# Finding the strain along [0001] under uniaxial stress that sets the mean nearest-neighbour distance of Sc4AlGeC2 (P-6m2)

We look for the strain along [0001] under uniaxial stress at which Sc4AlGeC2 (P-6m2) has a mean nearest-neighbour distance of 2.4944 Å, within 0.0020 Å. The runs use PBE in VASP. The search is limited to -3, -1.5, 0, +1.5 and +3 %. Runs at other settings are not possible.

A first calculation at +1.5 % returns 2.4856 Å. The current value is too low, and stretching a crystal usually moves its atoms apart. We therefore try +3 % and get 2.4949 Å.

The result meets the tolerance. We stop here. Exactly 2.4944 Å would need about +2.92 %, by interpolation between runs.